The pressure of LaSc (CsCl type) is calculated at several values of volume per atom with PBE in VASP, until it reaches -3.1 GPa to within 0.3 GPa. Runs can be carried out at 28.923, 29.847, 30.769, 31.692, 32.615 and 33.846 Å³, and nowhere in between.

At 28.923 Å³, the first calculation gives 2.5 GPa. At this stage the result is too high. It is known that a smaller volume means a higher pressure, so the search moved to 31.692 Å³, which gave -1.0 GPa. The last two runs, joined by a straight line, reach the target at approximately 33.35 Å³. The next run is therefore at 33.846 Å³, which gives -3.0 GPa. This lies within the tolerance, so the search ends here.